The task is to find the strain along [001] under uniaxial stress that gives Sr3V2O7 (I4/mmm) a transverse strain of 0.28 %, to within 0.05 %. The transverse strain is calculated with PBEsol in SIESTA 5.4.2. The available runs are limited to -2, -1, +1 and +2 %.

A first calculation at -2 % gives 0.51 %. The current value is too high. Since a crystal that is stretched in one direction usually shrinks across it, the setting should move accordingly. The next run uses -1 %. Its value is 0.25 %. With 0.25 %, the run at -1 % satisfies the target of 0.28 %. Interpolation puts the setting for exactly 0.28 % at about -1.12 %.